Which of these 9 crystals of two elements comes to a volume per atom of 20.06 Å³, within 1.00 Å³? Each is calculated in turn with PBEsol using VASP. Each candidate's mean atomic mass is already available, as listed here.

| candidate | mean atomic mass (u) |
|---|---|
| InSe (rock salt) | 96.9 |
| YbO (zinc blende) | 94.5 |
| BaS (P6_3/mmc) | 84.7 |
| TiO2 (R-3m) | 26.6 |
| SnTe3 (Fm-3m) | 125.4 |
| Ti3Si (Fm-3m) | 42.9 |
| InSb3 (ReO3 type) | 120.0 |
| CdSe (P6_3mc) | 95.7 |
| SnSe (P4mm) | 98.8 |

Among crystals of two elements, a higher mean atomic mass has mostly gone with a larger volume per atom in earlier results, and the search uses this.

1. The first candidate is TiO2, with a volume per atom of 14.13 Å³.
2. The result is below the target. We turn to Ti3Si, whose mean atomic mass is higher at 42.9 u, and obtain 14.98 Å³.
3. To raise the result, we choose BaS, whose mean atomic mass of 84.7 u is higher. The calculation gives 38.95 Å³.

No crystal meeting the condition was found in three runs. Taken together with the guiding rule, the results narrow the wanted mean atomic mass to the interval between 42.9 u and 84.7 u. The untried candidates all lie outside it, so the search ends. The closest value obtained was 14.98 Å³, for Ti3Si.